# Target density across crystals of space group Pm-3n

Target: a density of 11.3 g/cm³, within 0.2 g/cm³. Candidates: 14 crystals of space group Pm-3n. Method: CHGNet 0.3.0 in the chgnet package, one candidate per run. Known mean atomic masses of the candidates:

```
candidate	mean atomic mass (u)
V3Al	44.95
Ti3Pt	84.67
Mn3Al	47.95
Mo3Si	78.98
V3Ga	55.64
Nb3Al	76.43
Ti3Sb	66.34
Ti3Hg	86.05
AlMo3	78.71
IrMo3	120.02
V3Ir	86.26
Ti3Ir	83.96
Nb3Ir	117.73
VGe3	67.21
```

For crystals of space group Pm-3n, earlier results show mean atomic mass and density mostly rising together. A higher mean atomic mass therefore points to a higher density.

1. Candidate one is V3Ir, at 10.5 g/cm³.
2. The value falls short of the target, which points to a higher mean atomic mass. Nb3Ir, with 117.73 u, gives 11.2 g/cm³.

This crystal fits the target, and no further candidates are needed.